## A screen of crystals of three elements by density

Among 16 crystals of three elements, the question is which has a density of 6.55 g/cm³, within 0.20 g/cm³. To answer it, candidates are calculated in turn with MACE-MPA-0 in MACE 0.3.16. Each candidate's mean atomic mass is known from the start and appears in the following table.

| candidate | mean atomic mass (u) |
|---|---|
| Ge4SnPb (P2_1) | 102.74 |
| YAlN2 (P-6m2) | 35.98 |
| Ge2SeS3 (Imm2) | 53.40 |
| BAsO4 (I-4) | 24.95 |
| TiPbS4 (Cmmm) | 63.88 |
| Ti5C2N3 (R-3m) | 30.54 |
| Ta3SnS6 (P6_3/mcm) | 85.39 |
| Sc3AuRu2 (P4/mmm) | 89.00 |
| SmLuIn2 (Heusler) | 138.74 |
| Hf2VN3 (I4/mmm) | 74.99 |
| Mg3Cd2O5 (R-3m) | 37.77 |
| Ti2InB (P6_3/mmc) | 55.34 |
| Mg4Ta2O9 (P3c1) | 40.21 |
| Zr3Ti4N7 (R3m) | 40.23 |
| Sc2SiGe (Amm2) | 47.66 |
| Sn4SeS7 (R3m) | 64.85 |

Earlier data on crystals of three elements show a tendency that helps here. Those with a higher mean atomic mass mostly also have a higher density, and the next candidate is chosen accordingly.

The first candidate is Ge2SeS3, with a density of 4.29 g/cm³. Since the result lies below the target, we turn to a crystal with a higher mean atomic mass. This is Ta3SnS6, at 85.39 u, and it gives 6.55 g/cm³. At 6.55 g/cm³, the value for Ta3SnS6 is close enough to 6.55 g/cm³, so the search is complete after two runs.